The formation energy of crystals that contain zinc and a search for a chosen value

My aim was to find a crystal among 15 crystals that contain zinc with a formation energy of −1.436 eV/atom, allowing a deviation of 0.070 eV/atom. Each candidate was calculated separately with PBEsol in SIESTA.

The following table shows the volume per atom of the candidates, as known from earlier calculations.

| candidate | volume per atom (Å³) |
|---|---|
| ZnCdGeO4 (Pmma) | 11.844 |
| Zn4Hg4Te5S3 (P3m1) | 28.211 |
| CaZn2BiSb (Pmmm) | 28.511 |
| MgZn2O3 (P-3m1) | 9.627 |
| ZnAgSb (half-Heusler) | 21.649 |
| Zn2CdO3 (R3) | 12.879 |
| Zn2InCuS4 (I-42m) | 20.338 |
| HgZnTe2 (P3m1) | 31.875 |
| SrZnCuGe2 (I-4m2) | 18.845 |
| ZnN (zinc blende) | 11.616 |
| ZnPbS2 (P-4m2) | 26.479 |
| Ca2ZnH6 (I4/mmm) | 9.753 |
| MgZnCdTe3 (P3m1) | 32.301 |
| ZnWN2 (P6_3/mmc) | 9.808 |
| ZnSnO3 (R-3) | 11.546 |

For crystals that contain zinc, earlier results suggest that the formation energy is mostly higher when the volume per atom is larger. I used this rule to pick candidates.

I began the search with ZnSnO3 and obtained −1.700 eV/atom. Because the result was too low, I looked for a larger volume per atom and chose Zn2CdO3 at 12.879 Å³. I got −1.455 eV/atom. This crystal is the one I was looking for, so the search ended there.